Which pressure yields a maximum atomic spin moment of 1.981 μB (within 0.004 μB) for VO (I4/mmm)? We answer with PBE calculations in VASP 6.6.1. Only 0, 2, 4 and 8 GPa are available as settings for the runs.

The search begins at 0 GPa, which gives 2.071 μB. The run at the extreme setting returns a value above the target. This leaves settings on one side only, and the next candidate there is 2 GPa. It yields 2.048 μB. A straight line through the last two runs reaches the target at about 7.8 GPa. The nearest available setting, 8 GPa, gives 1.984 μB. With this run the target 1.981 μB is met within the tolerance. The search is complete after three runs.